Using optB88-vdW in CP2K, we calculate the ionisation energy of 10 films with (001) faces one by one until one reaches 7.5 eV, within 0.1 eV.

The following table collects the mean nearest-neighbour distance of the candidates from earlier calculations.

\begin{tabular}{lrrr}
\hline
candidate & crystal structure & film & mean nearest-neighbour distance (Å) \\
\hline
Ge5Se2O8(001) & – & 9 Å, Se at the surface & 1.829 \\
GeO2(001) & – & 9 Å, O at the surface & 1.738 \\
KVSe2(001) & C2/c & 5.2 Å & 2.562 \\
TlBr(001) & rock salt & 16.9 Å & 3.285 \\
ZnWO4(001) & P2/c & 7.4 Å & 1.843 \\
PbSe(001) & rock salt & 9.3 Å & 3.049 \\
ZrTiO4(001) & P2\_12\_12 & 11.4 Å & 1.958 \\
HfO2(001) & P2\_1/c & 7.8 Å & 1.984 \\
CsI3(001) & Pnma & 10.1 Å & 3.199 \\
Ge5S2O8(001) & – & 9 Å, S at the surface & 1.809 \\
\hline
\end{tabular}

To choose among the candidates, we use what earlier results for films with (001) faces show: a larger mean nearest-neighbour distance mostly comes with a lower ionisation energy.

First calculated is TlBr(001), and the result is 5.5 eV. Because this is too low, we try KVSe2(001), which has a smaller mean nearest-neighbour distance (2.562 Å), and obtain 4.2 eV. With KVSe2(001) the value moved away from the target. The mean nearest-neighbour distance is a useful guide but not a complete one, so we continue. Since the result lies below the target, we turn to a crystal with a smaller mean nearest-neighbour distance. This is GeO2(001), at 1.738 Å, and it gives 8.2 eV. A linear estimate from the last two results places the target near a mean nearest-neighbour distance of 1.882 Å. The closest remaining candidate is ZnWO4(001), at 1.843 Å. It gives 8.0 eV. A linear estimate through the last two results gives a mean nearest-neighbour distance of about 2.106 Å. Next is HfO2(001), with 1.984 Å, the closest among the remaining candidates. The result is 7.5 eV. This crystal meets the target of 7.5 eV, and the search stops after five runs.